### A search among crystals of space group Cmmm for a given volume per atom

Using PET-OMat-S in UPET, we calculate the volume per atom of 14 crystals of space group Cmmm one by one until one reaches 17.798 Å³ within 0.500 Å³. Each candidate comes with a known mean atomic mass, listed below.

| candidate | mean atomic mass (u) |
|---|---|
| TiMoN | 53 |
| TiTa3 | 148 |
| Ge3SnSe4 | 82 |
| ReW2S6O3 | 66 |
| NbMo | 94 |
| SrCu2O3 | 44 |
| HfV3O8 | 38 |
| Na3BiO4 | 43 |
| Hf2Ag | 155 |
| CrW | 118 |
| MnFe3 | 56 |
| HfTiC | 79 |
| Al3Pt | 69 |
| NbVSi2 | 50 |

The choice follows a trend in earlier results for crystals of space group Cmmm: a higher mean atomic mass usually comes with a larger volume per atom. The search starts with TiMoN and yields 12.317 Å³. The result falls short of the target. We therefore pick NbMo, whose mean atomic mass is higher at 94 u, and obtain 16.924 Å³. Too low. The next candidate, CrW, has a higher mean atomic mass (118 u) and yields 14.101 Å³. CrW breaks the rule of thumb, since its result moves away from the target. Other factors besides the mean atomic mass matter, so the search continues. Since the value lies below the target, we choose a higher mean atomic mass and calculate Hf2Ag (155 u), which gives 20.349 Å³. A linear estimate from the last two results suggests a mean atomic mass of about 140 u. Among those left, TiTa3 is closest with 148 u. Its result is 17.970 Å³. That matches the target of 17.798 Å³, and the search stops after five runs.